## Searching crystals that contain ruthenium for a wanted density

Here is how I searched 8 crystals that contain ruthenium for a density of 7.1 g/cm³, within 0.2 g/cm³. The runs used MS-B86bl in VASP, one candidate at a time.

These are the known mean atomic masses of the candidates:

| candidate | structure | mean atomic mass (u) |
|---|---|---|
| RuO2 | rutile | 44.4 |
| BaRuO3 | cubic perovskite | 57.3 |
| PtRu3 | Cu3Au type | 124.6 |
| Co2Ni2RuSi10 | R3m | 41.1 |
| Pd3RuSi8 | Pm-3m | 53.8 |
| TaAlCoRu | P4mm | 92.0 |
| Ti2RuSi2 | P4/mbm | 50.6 |
| VRu3 | Cu3Au type | 88.5 |

The choice follows a trend seen for crystals that contain ruthenium: where the mean atomic mass is higher, the density is mostly higher too. Pd3RuSi8 came first, with a result of 5.7 g/cm³. The value was too low, so the next candidate needed a higher mean atomic mass. BaRuO3 has 57.3 u. Its result was 7.2 g/cm³. This one fits, so I stopped here.